**Which of the crystals of three elements has the wanted effective hole mass**

The target is an effective hole mass of 2.123 mₑ, with a tolerance of 0.080 mₑ, among 10 crystals of three elements. Each candidate is calculated separately with PBE in CP2K. Earlier calculations already provide the band gap of all candidates:

```
candidate  structure  band gap (eV)
GaIn4P5         Imm2          0.471
Al3InO6           Cm          1.228
Al4SbAs3       I-42m          1.215
LiNbO3           R3c          3.505
InFe3O6           R3          0.743
Sc2GaN3         C2/m          0.864
Sr2SnO4       I4/mmm          2.248
Al4P3N         P-43m          0.592
CaHfS3          P3m1          1.195
Nb2PbO6           R3          2.705
```

Earlier results for crystals of three elements show that those with a larger band gap mostly have a larger effective hole mass. That guides the choice of the next candidate.

The search begins with Sc2GaN3, which gives 0.526 mₑ. To bring the value up, the next candidate has a larger band gap: Nb2PbO6 (2.705 eV). The result is 2.089 mₑ. With this result inside the tolerance, the search is complete after two runs.